The question was which of 12 crystals of space group Cmmm that contain oxygen had a density of 7.8 g/cm³, within 0.1 g/cm³. The density was calculated for one candidate at a time with PBE in VASP.

For all candidates, the mean atomic mass was known beforehand:

| candidate | mean atomic mass (u) |
|---|---|
| BiSbTe2O2 | 102.99 |
| TaCrO4 | 49.49 |
| HfSnO4 | 60.20 |
| ZnGeO2 | 42.50 |
| BaSr2Ta3O9 | 66.63 |
| TaMoO4 | 56.82 |
| Re2MoO9 | 51.03 |
| TaNbO5 | 50.55 |
| BiPO4 | 50.66 |
| PtOsO4 | 74.88 |
| ScTaN2O | 53.98 |
| TiNbIr2O8 | 54.43 |

The choice of candidates followed earlier results for crystals of space group Cmmm that contain oxygen, in which a higher mean atomic mass mostly came with a higher density.

1. For the first candidate, TaNbO5, the result was 4.4 g/cm³.
2. Since the value fell short of the target, the next candidate was PtOsO4, with a higher mean atomic mass of 74.88 u. Its result was 11.1 g/cm³.
3. Taking a linear estimate through the two latest results, the target corresponded to a mean atomic mass of about 62.90 u. HfSnO4 came nearest with 60.20 u and gave 7.9 g/cm³.

With this result the crystal sought was found, and no further candidates were calculated.